This section searches 11 crystals of space group Pn-3m for a formation energy of 0.2866 eV/atom, with a tolerance of 0.0700 eV/atom. Each candidate is calculated in turn with PBEsol using Quantum ESPRESSO 7.5. The following table reports the volume per atom of each candidate from earlier calculations.

| candidate | volume per atom (Å³) |
|---|---|
| LiAg3O2 | 14.140 |
| NaLi3O2 | 9.953 |
| Hg3As2 | 26.590 |
| Zn3Sb2 | 24.203 |
| Na3LiO2 | 12.913 |
| Zn3As2 | 19.833 |
| Ag2O | 17.471 |
| LiCu3O2 | 10.343 |
| K3LiO2 | 18.812 |
| KNa3O2 | 16.212 |
| Sr2ClF3 | 19.425 |

For crystals of space group Pn-3m, earlier results indicate that the volume per atom and the formation energy mostly rise together: a larger volume per atom tends to accompany a higher formation energy. The choice of candidates follows this. Starting with KNa3O2, the formation energy is found to be -1.1152 eV/atom. The result lies below the target. The search therefore moves to Zn3As2, whose volume per atom is larger at 19.833 Å³, and obtains 0.0724 eV/atom. This result is too low, so the next candidate has a larger volume per atom: Zn3Sb2, with 24.203 Å³. It gives 0.1789 eV/atom. To raise the value, the next candidate is Hg3As2, with a larger volume per atom of 26.590 Å³. Its result is 0.3135 eV/atom. This crystal fulfils the condition, which concludes the search.